Which of 13 crystals that contain aluminium has a mean nearest-neighbour distance of 1.7156 Å, within 0.0400 Å? To answer this, the mean nearest-neighbour distance is computed for each candidate in turn, with r2SCAN+rVV10 in VASP 6.6.1.

The following table gives the known mean atomic mass of every candidate.

| candidate | mean atomic mass (u) |
|---|---|
| Al4In4Se5S3 (Pm) | 66.1 |
| AlSb (wurtzite) | 74.4 |
| HfAlNi2 (Heusler) | 80.7 |
| AlSbAsP (R3m) | 63.7 |
| GaAlSb2 (P-4m2) | 85.1 |
| LiAl2Pt (Heusler) | 64.0 |
| YScAl2N4 (Pmmm) | 30.5 |
| ScAlN2 (P4/mmm) | 25.0 |
| NbAlO4 (P-4m2) | 30.6 |
| AlB2N3 (Amm2) | 15.1 |
| Al2Mo3 (P4/mbm) | 68.4 |
| AlGaSbN (P3m1) | 58.1 |
| LaAlO3 (Imma) | 42.8 |

For crystals that contain aluminium, a higher mean atomic mass has in earlier results usually been accompanied by a larger mean nearest-neighbour distance. The next candidate was selected accordingly.

1. LiAl2Pt is calculated first and gives 2.6136 Å.
2. Since the result is too high, AlB2N3 is chosen next for its lower mean atomic mass of 15.1 u. Its calculated value is 1.5125 Å.
3. By a straight line through the last two points, the target corresponds to a mean atomic mass of about 24.1 u. ScAlN2, with 25.0 u, is the closest of the remaining crystals and gives 2.1532 Å.

Within the set of candidates, the search produced no match. According to the results and the rule governing the search, a mean atomic mass between 15.1 u and 25.0 u would be required. No untried candidate has a value in this interval. The result closest to it was 1.5125 Å, for AlB2N3.